# A target ionisation energy among films that contain silicon

We look among 12 films that contain silicon for one whose ionisation energy is 5.914 eV, to within 0.100 eV. Each candidate is calculated separately with PBE0@PBE in GPAW. All structures were first relaxed with PBEsol. The calculations here then started from them. For every candidate, the band gap is available from earlier calculations. They are listed below.

| candidate | crystal structure | film | band gap (eV) |
|---|---|---|---|
| Si3Ge2(001) | C2/m | 5.3 Å, H-capped | 3.638 |
| Si3F(111) | – | 9 Å, H-capped, F at the surface | 2.145 |
| SnSiO4(110) | C222_1 | 15.3 Å | 5.103 |
| Si5Ge(010) | Imm2 | 17.4 Å, H-capped | 2.025 |
| SiC(10-10) | wurtzite | 13.3 Å, H-capped | 4.213 |
| ZrSiC2(11-20) | P6_3mc | 8.2 Å | 2.332 |
| Si2Ge3Sn(100) | I-4m2 | 6.1 Å, H-capped | 2.385 |
| Si3GeSn2(100) | I-4m2 | 8.3 Å, H-capped | 2.149 |
| SiGeN2O(100) | P2_1 | 14.4 Å | 5.183 |
| KAgSiO3(001) | C2/c | 5.0 Å | 4.833 |
| Si2Ge(010) | C2/m | 7.8 Å, H-capped | 2.536 |
| Y2Si3N4O3(100) | P-42_1m | 3.8 Å | 4.613 |

Earlier results for films that contain silicon show that those with a larger band gap mostly have a higher ionisation energy. That guides the choice here.

1. We start with Si5Ge(010), which gives 5.204 eV.
2. Too low. So next a crystal with a larger band gap: Si2Ge(010), whose band gap is 2.536 eV. It gives 5.383 eV.
3. Linear estimate from the last two results: a band gap of about 4.052 eV. The closest remaining candidate is SiC(10-10) (4.213 eV). Result: 5.904 eV.

That fits, so the search stops with this crystal after three runs.